# Pressure required for a target lattice parameter a of Ta3AgW4 (Pm)

Calculations with EAM in LAMMPS determine the pressure at which the lattice parameter a of Ta3AgW4 (Pm) comes to 2.728 Å, within 0.003 Å. Settings other than 0, 5, 10 and 15 GPa are not available.

A first run at 0 GPa yields 2.782 Å.

The current value is too high. It is known that pressure usually shortens the lattice parameters, so the search moves to 10 GPa and obtains 2.745 Å.

A straight line through the last two runs reaches the target at about 14.6 GPa. The nearest available setting, 15 GPa, gives 2.728 Å.

The result is within the tolerance, so the search stops here, after three runs.

All runs described above, in order of execution:

```
pressure (GPa)  a (Å)
0               2.782
10              2.745
15              2.728
```